**Pressure and the density of SrSnO3 (cubic perovskite)**

Target: a density of 6.83 g/cm³ ± 0.03 g/cm³ for SrSnO3 (cubic perovskite), by adjusting the pressure. Calculations: rigid-ion Morse, LAMMPS 22 Jul 2025. Runs are restricted to 0, 4, 8 and 16 GPa, and no other settings can be requested.

We start at 0 GPa and obtain 6.27 g/cm³.

The current result is too low, and pressure raises the density. The search therefore moves to 8 GPa and obtains 6.57 g/cm³.

From a linear estimate the target lies at about 14.9 GPa. Running at the nearest setting, 16 GPa, yields 6.83 g/cm³.

This matches the target of 6.83 g/cm³ within tolerance. The search stops after three runs.

All runs from this page are collected below in the order they were carried out.

```
pressure (GPa)  density (g/cm³)
0                          6.27
8                          6.57
16                         6.83
```